I looked for a crystal among 14 crystals of two elements with a formation energy of −0.99 eV/atom, give or take 0.10 eV/atom. Each candidate was calculated in turn with LDA in Quantum ESPRESSO. I collected the mean nearest-neighbour distance of the candidates from earlier calculations in this table:

| candidate | mean nearest-neighbour distance (Å) |
|---|---|
| Hf2Ti7 (Amm2) | 2.644 |
| CuSi (CsCl type) | 2.546 |
| ZrO2 (fluorite) | 2.177 |
| TiSi (CsCl type) | 2.643 |
| ZrS (NiAs type) | 2.596 |
| ZrN (NiAs type) | 2.263 |
| HfO2 (CdI2 type) | 2.078 |
| TaS (WC type) | 2.479 |
| CaSi2 (CdI2 type) | 2.562 |
| NbMo2 (P-3m1) | 2.720 |
| SnO (P4/nmm) | 2.205 |
| K3P (P6_3/mmc) | 3.188 |
| HfN (zinc blende) | 2.084 |
| NbMo (Cmm2) | 2.704 |

I chose the next candidate using a trend from earlier results for crystals of two elements: where the mean nearest-neighbour distance is larger, the formation energy is mostly higher as well.

I began with NbMo2 and got −0.09 eV/atom.

Since the result is above the target, I picked CuSi, with a smaller mean nearest-neighbour distance of 2.546 Å. Its result is 0.29 eV/atom.

For CuSi the value went the wrong way despite its mean nearest-neighbour distance. The rule of thumb does not hold every time, and I carried on. Since the result is above the target, I picked ZrN, with a smaller mean nearest-neighbour distance of 2.263 Å. Its result is −2.15 eV/atom.

A straight line through the last two results puts the target at a mean nearest-neighbour distance of about 2.398 Å. The nearest candidate left is TaS (2.479 Å), and it gives −0.98 eV/atom.

That matches the target of −0.99 eV/atom within the tolerance, so this crystal is the one, found after four runs.